The strain along [010] under uniaxial stress at which Sn4Se3S5 (Cm) reaches a target density

We ask at which strain along [010] under uniaxial stress the density of Sn4Se3S5 (Cm) reaches 5.147 g/cm³, within 0.008 g/cm³. We answer this with PBE+D3(BJ) calculations in VASP 6.6.1. Calculations are available only at -3, -1.5, 0, +1.5 and +3 %.

The initial setting is 0 %. It yields 5.100 g/cm³. The current result is too low. It is known that stretching a crystal usually lowers its density. This points to -1.5 %, which yields 5.132 g/cm³. We are moving in the right direction. The step was too small, so we try -3 %. The result is 5.170 g/cm³. Between -3 % and -1.5 %, two neighbouring settings, the result passes the target of 5.147 g/cm³. Both results lie outside the tolerance. With 5.132 g/cm³, -1.5 % is the closer of the two. The target would be reached at roughly -2.1 % on a straight line.